Selecting from crystals of three elements by bulk modulus

Among 11 crystals of three elements, one with a bulk modulus of 142.1 GPa, within 7.0 GPa, is sought. Candidates are calculated one at a time with PBEsol in the unnamed code.

Earlier calculations give the mean nearest-neighbour distance of each candidate:

| candidate | structure | mean nearest-neighbour distance (Å) |
|---|---|---|
| MgScCu2 | Heusler | 2.7309 |
| NbAl5Co4 | P4/mmm | 2.4834 |
| TaMoN2 | P6_3/mmc | 2.1837 |
| CdSnO3 | R32 | 2.1104 |
| Hf3VN4 | Pm-3m | 2.2170 |
| Al4CuIr | I422 | 2.5444 |
| Sc2AlRu | P4/mmm | 2.8186 |
| Pd3PtSi4 | Pm | 2.4251 |
| TiVC2 | P4/mmm | 2.0958 |
| ZrTiC2 | I4_1/amd | 2.2031 |
| HfTiSi | P4/nmm | 2.6703 |

Earlier results for crystals of three elements show that those with a larger mean nearest-neighbour distance mostly have lower values of bulk modulus. This guides the choice.

For Hf3VN4, the first candidate, the bulk modulus is 272.6 GPa. The value is too high, so HfTiSi is tried next for its larger mean nearest-neighbour distance of 2.6703 Å. It gives 147.8 GPa. That meets the target of 142.1 GPa, and the search stops after two runs.